### Search among crystals with the Heusler structure for a specified volume per atom

The aim is to identify which of 13 crystals with the Heusler structure has a volume per atom of 12.346 Å³, within 0.300 Å³. The volume per atom is calculated for one candidate at a time with PBEsol in VASP.

The mean atomic mass is known for all candidates, as shown in the table.

```
candidate,mean atomic mass (u)
Au2PtSn,177
Ga2CuIr,99
ZrZnIr2,135
AgAu2Sn,155
TiZnNi2,58
BeAlCo2,38
Mg2AgAu,88
TiZn2Ni,59
NaLi2Bi,61
VNi2Sn,72
Hf2ZnPd,132
Ti2NiMo,63
NbAlFe2,58
```

Among crystals with the Heusler structure, a higher mean atomic mass has mostly been found together with a larger volume per atom in earlier results, and the search is guided accordingly. A first calculation for AgAu2Sn gave a volume per atom of 18.655 Å³. To bring the value down, the search moved to a lower mean atomic mass: Ti2NiMo, with 63 u, gave 14.036 Å³. Since the value was above the target, BeAlCo2 was tried next, with a lower mean atomic mass of 38 u. The result was 9.960 Å³. To bring the value up, the next pick had a higher mean atomic mass. It was NaLi2Bi, whose mean atomic mass was 61 u, and the result was 20.730 Å³. As the last result is too high, TiZnNi2, with a lower mean atomic mass (58 u), was calculated next and gave 12.137 Å³. The result lies within the tolerance, and the crystal is taken as the one that was looked for.